**Candidates for a target degree of spin polarisation near the Fermi level among crystals that contain strontium**

Sought: a crystal, out of 13 crystals that contain strontium, whose degree of spin polarisation near the Fermi level is within 3.00 % of 20.48 %. Method: PBEsol. Program: Quantum ESPRESSO. One candidate per run. For each candidate, the mean nearest-neighbour distance from earlier calculations is as follows.

```
candidate   structure  mean nearest-neighbour distance (Å)
Sr2VCrO6       P4/mmm                                2.046
Sr2TiCoO6      P4/mmm                                2.046
SrCaScIrO6      F-43m                                2.115
SrMn2P2         P-3m1                                2.384
Sr2RhS2O2      I4/mmm                                2.331
SrCoCO2        P4/mmm                                2.038
Sr2VO4         I4/mmm                                2.078
SrMn2As2        P-3m1                                2.511
SrCaRu2O6        Amm2                                2.063
Sr2TiRuO6      P4/mmm                                2.096
Sr2FeNiO6       Fm-3m                                2.034
Sr2NbFeO6      P4/mmm                                2.093
SrFe2Bi2       I4/mmm                                2.831
```

In earlier results for crystals that contain strontium, mean nearest-neighbour distance and degree of spin polarisation near the Fermi level mostly move in opposite directions, with a larger mean nearest-neighbour distance corresponding to a lower degree of spin polarisation near the Fermi level. Candidates are chosen accordingly.

The search begins with SrCaScIrO6, for which the calculated degree of spin polarisation near the Fermi level is 1.86 %.

This is too low, so a crystal with a smaller mean nearest-neighbour distance is next: Sr2FeNiO6, with a mean nearest-neighbour distance of 2.034 Å. It gives 52.63 %.

Linear estimate from the last two points: target at a mean nearest-neighbour distance of about 2.085 Å. Closest remaining candidate: Sr2VO4, at 2.078 Å. Result: 82.72 %.

With Sr2VO4, the result moved away from the target instead of toward it. The mean nearest-neighbour distance alone does not decide, and the search is continued. Since the result exceeds the target, the search turns to Sr2TiRuO6, whose mean nearest-neighbour distance is larger, at 2.096 Å. Its result is 19.91 %.

This is within the tolerance of the target, so this crystal is the one sought.